Search among crystals that contain silicon for a given elastic constant C12

Which of 10 crystals that contain silicon has an elastic constant C12 of 109 GPa within 3 GPa is determined by PET-MAD-S 1.6 calculations in UPET, one candidate at a time. The table lists the mean nearest-neighbour distance of the candidates, taken from earlier calculations.

```
candidate            mean nearest-neighbour distance (Å)
Si3Ge5Sn2 (I-4m2)                                   2.47
TiNb2Si2 (P4/mbm)                                   2.52
YNbCu2Si4 (P4mm)                                    2.52
ZrTaSi2 (R-3m)                                      2.59
SiC7 (P-43m)                                        1.63
NbWSiC (P3m1)                                       2.31
SrAgSi3 (I4mm)                                      2.68
Zr6AlSiC4 (P-6m2)                                   2.41
Ti3SiGe2 (P6_3/mmc)                                 2.57
CdIrSi3 (I4mm)                                      2.51
```

In crystals that contain silicon, earlier results link a larger mean nearest-neighbour distance mostly to a lower elastic constant C12. This trend guides which candidate comes next.

1. We start with YNbCu2Si4, which gives 83 GPa.
2. To raise the result, NbWSiC is chosen for its smaller mean nearest-neighbour distance of 2.31 Å. It gives 144 GPa.
3. The last two results, joined by a straight line, point to a mean nearest-neighbour distance of about 2.43 Å. The nearest candidate left is Zr6AlSiC4 (2.41 Å), which gives 89 GPa.

After three runs, the search ends without a match. The results so far and the rule guiding the search place the wanted mean nearest-neighbour distance between 2.31 Å and 2.41 Å, and no untried candidate falls in that range. The closest result was that of Zr6AlSiC4, at 89 GPa.